The aim was a volume per atom of 29.06 Å³ for KSn3P3 (Pnma), within 0.01 Å³, by varying the strain along [010] under uniaxial stress. Calculations used PET-MAD-S 1.6 in UPET. Only -3.6, -2.4, -1.2 and 0 % are available as settings for the runs.

We started at 0 %. This gives 29.27 Å³. It is known that stretching a crystal usually gives it more volume. The result so far was too high, so the next setting was -1.2 %. This gave 29.23 Å³. We went further in the same direction, to -3.6 %. This gives 29.03 Å³. Between -3.6 % and -1.2 % the result crosses the target, so the next setting is -2.4 %. It gives 29.10 Å³. No setting met the tolerance. The target of 29.06 Å³ lies between the results for -3.6 % and -2.4 %, which are neighbouring settings, but neither result is close enough. The closest is -3.6 %, with 29.03 Å³. A straight line between the two results reaches the target at about -3.1 %.